At which share of Te replaced by Se does the lattice parameter b of Mo4Te5S3 (Pm) reach 3.3630 Å, within 0.0070 Å? Calculations with LDA in SIESTA 5.4.2 can answer this. Runs were possible at a fixed set of settings only. These were 0, 20, 60, 80 and 100 %.

At 20 %, the calculation gives 3.3365 Å.

This falls short of the target. A single run cannot show the trend, so we test 0 %. It gives 3.3645 Å. That meets the target of 3.3630 Å, so the search is over.